Consider In2Si2O7 (C2/m). Calculations with PBEsol in VASP are used to find the biaxial strain in the (001) plane at which its density equals 5.070 g/cm³, to within 0.009 g/cm³. Only the settings -2, -1, 0, +1 and +2 % are open to calculation, so the search proceeds over this list alone.

The first run, at 0 %, gives 4.982 g/cm³. So far the value is too low. Since stretching a crystal usually lowers its density, the next setting should lie on the side that corrects this, and we therefore try -2 %, which gives 5.074 g/cm³. The result lies within the tolerance, and the search for 5.070 g/cm³ is complete after two runs.